To find which of 9 crystals that contain lead had a band gap of 1.46 eV (tolerance 0.08 eV), I calculated the band gap candidate by candidate using VASP with PBEsol.

The formation energy of each candidate was already known from earlier calculations:

```
candidate           formation energy (eV/atom)
MgHgPb2As4 (I-4)                          0.03
ZnSnPbCl6 (P312)                         -1.03
MgPbS2 (Pmmn)                            -0.95
Ba2SrTi4PbO12 (Cm)                       -3.03
Au2PbSbP (Amm2)                           0.06
ZrSiGePbO8 (I-4)                         -2.25
ScVPb2O6 (P4/mmm)                        -2.14
Ba2WPbO6 (I4/m)                          -2.43
ZrGePb2N4 (Cm)                           -0.34
```

Earlier results for crystals that contain lead showed that those with a higher formation energy mostly had a smaller band gap, so I used that to guide the choice. I started with MgPbS2, which gave 1.05 eV. The result was below the target, so the next candidate needed a lower formation energy. I chose ZnSnPbCl6 (-1.03 eV/atom), which gave 1.46 eV. Since that was close enough to 1.46 eV, this crystal was the one sought.